# Selecting a crystal by effective electron mass among crystals of space group P-6m2

Target: an effective electron mass of 0.105 mₑ within 0.020 mₑ. Candidates: 12 crystals of space group P-6m2. Calculations: rev-vdW-DF2, VASP, one at a time. The minimum direct gap of each candidate is known from earlier calculations:

```
candidate	minimum direct gap (eV)
GaSe	0.7
WMo3Te8	1.0
Al2PN	0.9
WMoSe4	1.3
In2SeS	0.4
Al2SeS	2.3
SnPb3Br8	2.6
WMoS4	1.5
Ga2SeS	1.0
AlB5P3N3	0.6
WMoO4	1.3
MoSeS	0.8
```

Earlier results for crystals of space group P-6m2 show that those with a larger minimum direct gap mostly have a larger effective electron mass. This guides the choice among the candidates. First candidate: Al2PN, with an effective electron mass of 0.156 mₑ. Above the target, so the choice moves to a smaller minimum direct gap. MoSeS (0.8 eV) gives 0.640 mₑ. Result for MoSeS: further from the target, against expectation from minimum direct gap. The search continues nonetheless. Since the last result is too high, the next candidate has a smaller minimum direct gap: In2SeS, at 0.4 eV, giving 0.087 mₑ. This meets the target of 0.105 mₑ, so the search ends with this crystal.